# A target minimum direct gap in crystals that contain antimony

Take 14 crystals that contain antimony. We're looking for a minimum direct gap of 0.885 eV, to within 0.050 eV. We compute one candidate at a time, with PBEsol in VASP.

Earlier calculations gave the volume per atom for every candidate. The table lists them.

| candidate | structure | volume per atom (Å³) |
|---|---|---|
| TlSbI4 | Cmmm | 44.4 |
| CaBe2Sb2 | P-3m1 | 21.6 |
| Y2CoAgSb2 | R3m | 22.2 |
| MgVSbO6 | Cm | 11.7 |
| Al6InSb5As2 | Imm2 | 28.1 |
| Al5Sb4As | I-4 | 27.9 |
| Al3Ga4Sb7 | R3m | 28.9 |
| Sr2GaSbO6 | I4/m | 12.2 |
| AgSbSe2 | P3m1 | 28.9 |
| Al4Sb3P | R3m | 27.0 |
| ZnAlSbTe | R3m | 28.7 |
| NaSbO2 | C2/c | 15.1 |
| Al5GaSb4P2 | Cm | 26.0 |
| AuSbTe2O8 | P2 | 14.9 |

Earlier results on crystals that contain antimony tell us something. Volumes per atom and minimum direct gaps mostly move in opposite directions there. A larger volume per atom points to a smaller minimum direct gap. That guides the search.

1. Start with NaSbO2. It comes out at 1.256 eV.
2. The value is too high, so we move to a larger volume per atom. We take CaBe2Sb2 (21.6 Å³) and get 0.977 eV.
3. Linear estimate: a volume per atom of about 23.7 Å³. Closest remaining: Y2CoAgSb2, at 22.2 Å³. Value: 0.851 eV.

That is close enough to 0.885 eV. We are done after three runs.